The aim of this numerical experiment is to find the pressure at which the band gap of NaZnHBr2 (Pmmm) reaches 2.418 eV, within 0.020 eV, using HSE06@PBE calculations in GPAW. The geometries entering the calculations had been obtained earlier by relaxation with PBEsol. Only the settings 0, 5, 10 and 15 GPa are admissible in the runs, which means that the search proceeds over these values alone.

The first run, at 10 GPa, gives 2.477 eV.

The result lies above the target. One run alone does not reveal the direction in which to move, so we try 15 GPa next and obtain 2.384 eV. No setting reaches the target of 2.418 eV within the tolerance. The results for the neighbouring settings 10 GPa and 15 GPa lie on either side of it, and 15 GPa, with 2.384 eV, is the closer one. A straight line through both results crosses the target at approximately 13.2 GPa.